# Pressure as a means of fixing the minimum direct gap of HfTiSiGeO8 (I-4m2)

The question is at which pressure the minimum direct gap of HfTiSiGeO8 (I-4m2) comes to 1.49 eV to within 0.04 eV. It is answered by calculations with PBEsol in GPAW. Calculations can be carried out at the following settings only: 0, 5, 10 and 20 GPa.

An initial run at 20 GPa returns 1.87 eV. The first run used an end setting of the range and its result was too high, so only settings on one side remain. The next is 10 GPa, which gives 1.50 eV. That lies within the tolerance, and no further runs are needed.